There are 13 candidates, all of them crystals of space group I4/mmm. We want one with a band gap of 4.711 eV, accurate to 0.200 eV. The calculations use PBE0@PBE, run in GPAW. Before these calculations, all structures had been relaxed with PBEsol. The mean atomic mass of each candidate is already known. It is listed below.

```
candidate	mean atomic mass (u)
K2MgCl2F2	30
Bi2SO2	96
SrO2	40
SrLi2Ta2O7	48
Pb3Te2S	151
BaO2	56
Ba2PbO4	78
K2MgH4	15
Pb3SeS2	127
BaSe2	98
Ca4Sb2O	60
Cs2HgO2	100
Mg3ZnO4	25
```

Earlier results give us a guide for crystals of space group I4/mmm. In them, the mean atomic mass and the band gap mostly move in opposite directions. So a higher mean atomic mass points to a smaller band gap. The search begins with Cs2HgO2, which gives 4.427 eV. That value is too low. A lower mean atomic mass should help, so we try Bi2SO2 (96 u). The result is 2.105 eV. This is unexpected. The result for Bi2SO2 is further from the target, although its mean atomic mass pointed the other way. Other factors besides the mean atomic mass must matter. We carry on. We are below the target. We therefore move to a lower mean atomic mass. The candidate SrO2 has 40 u and gives 5.606 eV. A straight line through the last two results puts the target at a mean atomic mass of about 54 u. Of the remaining crystals, BaO2 comes nearest, with 56 u. It gives 4.659 eV. This lies within the tolerance. The search therefore stops at this crystal.